The goal is the biaxial strain in the (110) plane at which Ba2TiSnO6 (P4/mmm) has a mean nearest-neighbour distance of 2.1545 Å, to within 0.0030 Å. Each run uses SevenNet-0 in SevenNet 0.13.0. Calculations can be done for -3, -1.5, 0, +1.5 and +3 % and for no other setting.

The first run, at 0 %, gives 2.1966 Å.

The value so far is too high. Since stretching a crystal usually moves its atoms apart, the next setting is -1.5 %. It gives 2.1760 Å.

A straight line through the last two results points to -3.1 %. The nearest setting we can use is -3 %. It gives 2.1543 Å.

That is within the tolerance, so no further run is needed. Total: three runs.